We look for the biaxial strain in the (010) plane that gives CoNi3Si2Ge2 (Pm) a volume per atom of 12.920 Å³, within 0.006 Å³. Each run is a PBE calculation in VASP 6.6.1. Runs were possible at a fixed set of settings only. These were -0.8, 0, +0.8 and +1.6 %.

A first calculation at 0 % gives 12.832 Å³.
The search tries +0.8 % next and gets 12.867 Å³. The reason for this choice is simple. The value was too low, and stretching a crystal usually gives it more volume.
Fitting a straight line to the last two runs gives about +2.01 %. So the next run is at +1.6 %. It gives 12.917 Å³.
The value is within the tolerance. No further runs are needed.